We look for the biaxial strain in the (0001) plane that brings the mean nearest-neighbour distance of Mg4Zn3O7 (R-3m) to 2.0757 Å, to within 0.0020 Å, with r2SCAN calculations run in VASP 6.6.1. Calculations are limited to the settings -3, -2, -1 and 0 %.

A first calculation at 0 % yields 2.1064 Å. The current result is too high. Because stretching a crystal usually moves its atoms apart, the step goes to -1 %. It gives 2.0960 Å.

The linear estimate from the last two runs is about -3.0 %, so the next run is at -3 %, the closest available setting: 2.0752 Å. The result is close enough to 2.0757 Å, and the search ends here.

All runs described above appear below in the order in which they were carried out.

| strain (%) | mean nearest-neighbour distance (Å) |
|---|---|
| 0 | 2.1064 |
| -1 | 2.0960 |
| -3 | 2.0752 |